This section finds, by PBE calculations in VASP 6.6.1, the biaxial strain in the (10-10) plane at which the minimum direct gap of LaYO3 (P3m1) comes within 0.007 eV of 4.293 eV. Calculations are available only at 0, +1.5, +3 and +4.5 %.

Run 1: +3 %, result 4.370 eV. This is too high. The direction of the dependence is not yet known, so a second run is made at 0 %. It gives 4.439 eV. The value moved away from the target. A run at +4.5 %, on the opposite side, gives 4.297 eV. This is within the tolerance of the target, and the search ends.